### A search over the biaxial strain in the (001) plane for a wanted mean nearest-neighbour distance of LaAgPb5 (P4/mmm)

The question here is which biaxial strain in the (001) plane gives LaAgPb5 (P4/mmm) a mean nearest-neighbour distance of 3.141 Å, to within 0.001 Å. Calculations with PET-OMAD-S, run in UPET, are used to answer it. We can perform runs at -0.75, 0, +0.75 and +1.5 %, but at no other settings.

A first calculation at -0.75 % returns 3.130 Å. The present result is too low, and stretching a crystal usually moves its atoms apart. This points to +0.75 % as the next setting. There the value comes out at 3.137 Å. The last two runs, joined by a straight line, point to roughly +1.61 %. The closest setting that can be used is +1.5 %, and it yields 3.141 Å. With this the target of 3.141 Å is met within the tolerance, and the search is complete.